# V (bcc): the thickness of a film with (111) faces required for a given density of states near the Fermi level

For V (bcc), the thickness of a film with (111) faces was sought at which the density of states near the Fermi level equals 1.345 states/eV per atom, within 0.020 states/eV per atom. The answer was obtained from PBEsol calculations in CP2K. All structures used here had first been relaxed with r2SCAN. The settings at which runs are possible are limited to 3.4, 7.7, 12 and 16.2 Å.

A first run was made at 16.2 Å and gave 1.665 states/eV per atom. Since the first run already used an extreme setting and its value came out too high, the search could only continue in one direction. The next run was made at 7.7 Å, which gave 1.489 states/eV per atom.

Going further in the same direction, a run at 3.4 Å was made, giving 1.348 states/eV per atom. With this result the target of 1.345 states/eV per atom is reached within the tolerance, and the search was ended after three runs.